A screen of crystals of space group Cm by band gap

The candidates are 12 crystals of space group Cm, and the target is a band gap of 1.23 eV, within 0.08 eV. Calculations with HSE06@PBE in GPAW treat them one at a time. The calculations rest on structures relaxed earlier with PBEsol. Known values of mean atomic mass for the candidates are as follows.

| candidate | mean atomic mass (u) |
|---|---|
| Al2GaBAs4 | 54 |
| AlGaIn2As3P | 73 |
| Zn3AlGa2In3O12 | 43 |
| Al3Ga3P2N4 | 34 |
| ZrHf5N6O3 | 74 |
| AlIn3AsP3 | 67 |
| Al2GaAs2P | 51 |
| Al4GaIn2BN8 | 33 |
| AlSbN2 | 44 |
| Al3GaSb4 | 80 |
| Mg2Cd4Te5Se | 101 |
| Cd7HgTe8 | 126 |

Within crystals of space group Cm, those with a higher mean atomic mass have mostly shown a smaller band gap in earlier results, and the selection follows this rule. The search opens with AlIn3AsP3, at 1.69 eV. The value is too high, which points to a higher mean atomic mass. The next candidate, Al3GaSb4 at 80 u, gives 1.33 eV. The next candidate, Mg2Cd4Te5Se, has a higher mean atomic mass of 101 u, chosen because the last result was too high. Its result is 1.81 eV. The result for Mg2Cd4Te5Se moved away from the target, against the rule of thumb, so the mean atomic mass is not all that matters. The search continues. A value that is too high calls for a higher mean atomic mass, so Cd7HgTe8, whose mean atomic mass is 126 u, is calculated next, giving 1.27 eV. This is the crystal that matches 1.23 eV, found after four runs.